We search for the biaxial strain in the (001) plane that sets the volume per atom of Ti4Cu3Ag (Amm2) to 14.97 Å³ within 0.02 Å³. Each run uses PET-MAD-S 1.6 in UPET. Calculations are available only at -1, 0, +1 and +2 %.

The first run, at 0 %, gives 14.84 Å³. The result to date is too low. The next step follows from the fact that stretching a crystal usually gives it more volume. Setting +1 % gives 14.97 Å³. It matches 14.97 Å³ within the tolerance. The search ends after two runs.